Sought: which of 10 crystals of two elements has an elastic constant C44 of 26.9 GPa, within 3.0 GPa. The elastic constant C44 is calculated with PW91 in SIESTA, one candidate at a time. Values of mean nearest-neighbour distance from earlier calculations are given for each candidate in the table below.

| candidate | structure | mean nearest-neighbour distance (Å) |
|---|---|---|
| HgTe | zinc blende | 2.875 |
| MgTe | rock salt | 3.004 |
| SrGa2 | P6/mmm | 2.847 |
| MgAg | CsCl type | 2.879 |
| LaO | rock salt | 2.587 |
| CdSe | wurtzite | 2.667 |
| MgO | zinc blende | 2.005 |
| Mo3Si | Pm-3n | 2.534 |
| VH2 | fluorite | 1.822 |
| PbSe | rock salt | 3.124 |

Earlier results for crystals of two elements show that those with a larger mean nearest-neighbour distance mostly have a lower elastic constant C44. This was used to guide the choice.

The search starts with LaO, for which an elastic constant C44 of 52.7 GPa is obtained. The result is too high, so a crystal with a larger mean nearest-neighbour distance is taken next: MgAg, with 2.879 Å. It gives 51.9 GPa. Above target, so the next candidate has a larger mean nearest-neighbour distance: PbSe at 3.124 Å, giving 16.4 GPa. The last two results, joined by a straight line, point to a mean nearest-neighbour distance of about 3.052 Å. Nearest among those left is MgTe (3.004 Å), which gives 28.6 GPa. This crystal is the one sought, and the search ends.